We search 10 crystals of space group Pm-3n for a density of 14.916 g/cm³, within 0.300 g/cm³, running SevenNet-l3i5 in SevenNet for one candidate at a time.

The table below gives the known mean atomic mass of every candidate.

| candidate | mean atomic mass (u) |
|---|---|
| Nb3Sb | 100.12 |
| V3Al | 44.95 |
| Mo3Ge | 90.12 |
| Ta3Si | 142.73 |
| V3Pt | 86.98 |
| Nb3Rh | 95.41 |
| V3Si | 45.23 |
| Ta3Sb | 166.15 |
| Mn3Ga | 58.63 |
| Nb3Ir | 117.73 |

Earlier results for crystals of space group Pm-3n show that those with a higher mean atomic mass mostly have a higher density. We use this to guide the choice.

The first candidate is Nb3Rh, with a density of 9.075 g/cm³. Because the result is too low, Ta3Sb is calculated next. Its mean atomic mass of 166.15 u is higher, and it yields 14.802 g/cm³. The value is within the tolerance, so the search ends with this crystal after two runs.